**Identifying a crystal with a required Young's modulus among crystals that contain vanadium**

This section describes a search among 12 crystals that contain vanadium for a Young's modulus of 83 GPa (tolerance 9 GPa). Candidates were calculated sequentially with SevenNet-l3i5 in SevenNet 0.13.0. The table below gives the volume per atom of each candidate, taken from earlier calculations.

| candidate | structure | volume per atom (Å³) |
|---|---|---|
| NbVCo3Cu3 | P-4m2 | 12.0 |
| Li4VMnCo2P4 | I-42m | 13.8 |
| VPd3 | Cu3Au type | 14.9 |
| VFeCu2Sb2 | P4mm | 16.3 |
| HfVO4 | P2_1/m | 18.8 |
| VSn3Se2S6 | C2 | 24.3 |
| Ba2HfVO6 | P4/mmm | 14.0 |
| VSiGe | Fdd2 | 13.8 |
| VFeSb | half-Heusler | 16.2 |
| ScVZn2 | P4/mmm | 16.1 |
| HfVN2 | P-6m2 | 10.3 |
| TaVWC3 | P3m1 | 10.3 |

Earlier results for crystals that contain vanadium show that those with a larger volume per atom mostly have a lower Young's modulus, and this trend was used to guide the choice of candidates.

The first calculation, for HfVO4, yields a Young's modulus of 68 GPa. Since the result is too low, a candidate with a smaller volume per atom was selected, namely VFeCu2Sb2 (16.3 Å³), which gives 71 GPa. The result is under the target, so we moved to ScVZn2, a crystal with a smaller volume per atom (16.1 Å³). Its value is 81 GPa. The target of 83 GPa is met by ScVZn2, at 81 GPa, after three runs in total.